Calculations with PBE in VASP, one candidate at a time, are used to find which of 10 point defects in crystals that contain aluminium has a substitution energy of 2.2 eV, allowing 0.2 eV. The table below gathers the distance to the site's neighbours of each candidate, taken from earlier calculations.

\begin{tabular}{lrrr}
\hline
candidate & crystal structure & defect & mean distance to neighbours (Å) \\
\hline
HfNb3Al2C2 & P3m1 & Sc-doped, cell of 32 atoms & 2.258 \\
ScAl2InO6 & R3 & Ge-doped, cell of 40 atoms & 1.950 \\
Ta2AlMoN2 & P4mm & S-doped, cell of 24 atoms & 2.438 \\
Mn4Al11 & P-1 & Ti-doped, cell of 30 atoms & 2.713 \\
Li9Al4 & C2/m & Zn-doped, cell of 26 atoms & 2.934 \\
TaAlO4 & I4\_1md & Si-doped, cell of 36 atoms & 1.847 \\
AlGaCdS4 & P2 & Bi-doped, cell of 28 atoms & 2.760 \\
NbAl6Mo & P4/mmm & Si-doped, cell of 32 atoms & 2.734 \\
AlIn2Sb2As & Imm2 & Zn-doped, −4.5\% biaxial strain in the (001) plane, cell of 30 atoms & 2.578 \\
AlGa4B3N8 & Pmm2 & Cd-doped, cell of 32 atoms & 2.112 \\
\hline
\end{tabular}

Among point defects in crystals that contain aluminium, the distance to the site's neighbours and the substitution energy tend to move in opposite directions in earlier results, so a larger distance to the site's neighbours points to a lower substitution energy. This helps decide where to look.

The search starts with Si-doped NbAl6Mo, which gives 0.4 eV. The result falls short, which calls for a crystal with a smaller distance to the site's neighbours. The choice falls on S-doped Ta2AlMoN2, at 2.438 Å, and the calculation gives 2.2 eV. The search ends with S-doped Ta2AlMoN2, which gives 2.2 eV, close enough to 2.2 eV, after two runs in all.